### Selection from crystals that contain potassium by minimum direct gap

From 12 crystals that contain potassium, a crystal with a minimum direct gap of 1.9 eV, within 0.2 eV, is to be found. Candidates are calculated singly with revTPSS in VASP. Structures relaxed beforehand with PBEsol were used.

Known values of the mean atomic mass for all candidates are as follows.

```json
[
  {"candidate": "KNaNb2O6", "structure": "R3", "mean atomic mass (u)": 34},
  {"candidate": "KBe2BO3F2", "structure": "R-3c", "mean atomic mass (u)": 17},
  {"candidate": "K2TaNbO6", "structure": "P4/mmm", "mean atomic mass (u)": 45},
  {"candidate": "K2TaNbO6", "structure": "Pm", "mean atomic mass (u)": 45},
  {"candidate": "KBe2BO3F2", "structure": "R32", "mean atomic mass (u)": 17},
  {"candidate": "K2NaBiF6", "structure": "P4/mmm", "mean atomic mass (u)": 42},
  {"candidate": "KSbF6", "structure": "P4_2/mcm", "mean atomic mass (u)": 34},
  {"candidate": "KCSN", "structure": "Pbcm", "mean atomic mass (u)": 24},
  {"candidate": "KTaO3", "structure": "R-3", "mean atomic mass (u)": 54},
  {"candidate": "KLiTaNbO6", "structure": "R3", "mean atomic mass (u)": 42},
  {"candidate": "KF", "structure": "rock salt", "mean atomic mass (u)": 29},
  {"candidate": "KLaHf2O6", "structure": "Amm2", "mean atomic mass (u)": 63}
]
```

In choosing among the candidates, use is made of the observation that, for crystals that contain potassium, a higher mean atomic mass mostly goes with a smaller minimum direct gap.

1. A minimum direct gap of 2.8 eV is obtained for KLiTaNbO6, the first candidate.
2. Too high. A higher mean atomic mass is chosen next, that of K2TaNbO6 (P4/mmm) (45 u), which yields 2.0 eV.

The search among the crystals ends here, since this one fulfils the condition.